We look for the pressure at which Cu2AgSn (F-43m) has a volume per atom of 14.7 Å³, within 0.1 Å³. The runs use PBEsol in GPAW 26.7.0. Runs can be carried out at 0, 4, 8 and 16 GPa and at no other setting.

A first calculation at 0 GPa returns 15.6 Å³. The last result is too high, and pressure lowers the volume per atom. Accordingly, 8 GPa is tried next. It yields 14.7 Å³. This meets the target 14.7 Å³ within the tolerance. The search ends, having taken two runs.